## Finding the biaxial strain in the (0001) plane that gives Hf3CN2 (P-3m1) a chosen density

The question is at which biaxial strain in the (0001) plane the density of Hf3CN2 (P-3m1) reaches 12.89 g/cm³. A tolerance of 0.03 g/cm³ is allowed. Calculations with PBE in GPAW answer it. We can run the calculation at -1.6, -0.8, 0, +0.8 and +1.6 %, and at no other setting.

A run at 0 % comes first. It returns 13.19 g/cm³. The value so far is too high. We know that stretching a crystal usually lowers its density. The next setting is therefore +0.8 %. It gives 13.04 g/cm³. A straight line through the last two runs reaches the target at about +1.60 %. The nearest available setting is +1.6 %. It gives 12.90 g/cm³. This is close enough. The search is complete after three runs.